**Finding the biaxial strain in the (11-20) plane that gives LiTiS2 (P-3m1) a set Fermi velocity**

Using LDA in VASP 6.6.1, we searched for the biaxial strain in the (11-20) plane giving a Fermi velocity of 3.965 ×10⁵ m/s for LiTiS2 (P-3m1), to within 0.006 ×10⁵ m/s. Only the settings -0.8, 0, +0.8 and +1.6 % were accessible to the calculations.

The first run, at 0 %, gave 4.008 ×10⁵ m/s.

The value was above the target, and the direction was not yet known, so we tried +1.6 % next. This gave 3.927 ×10⁵ m/s.

A linear estimate from the last two runs put the target near +0.85 %, so we ran at +0.8 %, the closest setting available. It gave 3.968 ×10⁵ m/s.

That result lay close enough to the target of 3.965 ×10⁵ m/s, so no further runs were made.